Goal: among 15 crystals that contain cadmium, a crystal with a formation energy of -0.41 eV/atom (within 0.08 eV/atom). Each candidate was run singly with PBEsol in VASP.

The mean nearest-neighbour distance of each candidate was already known from earlier calculations:

| candidate | structure | mean nearest-neighbour distance (Å) |
|---|---|---|
| MgCd7O8 | Pm | 2.1369 |
| Mg2ZnCdO4 | P4mm | 2.0945 |
| Mg3CdSe2S2 | P3m1 | 2.4999 |
| CdCuW2O8 | P2 | 1.8938 |
| ZnCdO2 | P-6m2 | 2.1296 |
| Ca3CdF8 | Pm-3m | 2.3473 |
| MgZn2CdSi2O8 | C2 | 1.7497 |
| Cd4HgTe4Se | P1 | 2.7307 |
| ZnCdTe2 | P-4m2 | 2.6846 |
| Mg3Cd2O5 | I-4m2 | 2.0450 |
| MgZnCd2Se4 | Cm | 2.5270 |
| ZnCd3Se4 | P3m1 | 2.5630 |
| CdAg2SnSe2S2 | Aem2 | 2.4845 |
| ZnCd5SeS5 | Cm | 2.4680 |
| CdAu2SnTe4 | I-42m | 2.7318 |

For crystals that contain cadmium, earlier results showed mean nearest-neighbour distance and formation energy rising together: where the mean nearest-neighbour distance was larger, the formation energy was mostly higher as well. The candidates were chosen accordingly.

1. First candidate: MgCd7O8. Its formation energy came out as -1.21 eV/atom.
2. The last result was below the target. Next was Ca3CdF8, chosen for its larger mean nearest-neighbour distance of 2.3473 Å, and it gave -3.52 eV/atom.
3. Ca3CdF8 went the wrong way, against the rule of thumb. The mean nearest-neighbour distance evidently did not decide the result alone. Continued. Result too low. Moved to a larger mean nearest-neighbour distance with Cd4HgTe4Se (2.7307 Å): -0.36 eV/atom.

The value fell within the tolerance, so the search ended with this crystal.